Calculations with rev-vdW-DF2 in CP2K 2026.2 search 8 films that contain tin for an ionisation energy of 5.881 eV, within 0.060 eV, one candidate at a time. All calculations start from structures that PBEsol had already relaxed.

For each candidate, earlier calculations already provide the band gap. The following table summarises these values.

| candidate | crystal structure | film | band gap (eV) |
|---|---|---|---|
| Ge4SnTe5(010) | Cm | 4.2 Å | 0.4 |
| ZnSnSbAs(11-20) | R3m | 8.5 Å | 0.2 |
| GeSnTe2(010) | Cm | 8.6 Å | 0.5 |
| GeSnSb2Te3Se2(010) | Cm | 5.9 Å | 0.8 |
| SiGe3Sn2(11-20) | P3m1 | 4.2 Å, H-capped | 1.8 |
| HfSnS4(110) | Imma | 5.1 Å | 1.0 |
| MgSnN2(11-20) | P3m1 | 3.4 Å | 1.3 |
| GeSn(10-10) | P-3m1 | 3.7 Å, H-capped | 0.4 |

Earlier results for films that contain tin show that those with a larger band gap mostly have a higher ionisation energy, and this guides the choice of the next candidate.

For the first candidate, ZnSnSbAs(11-20), the calculation gives 4.737 eV. The result falls short of the target. We turn to a crystal with a larger band gap, MgSnN2(11-20) with 1.3 eV, and obtain 5.846 eV. The search therefore ends with this crystal, after two runs.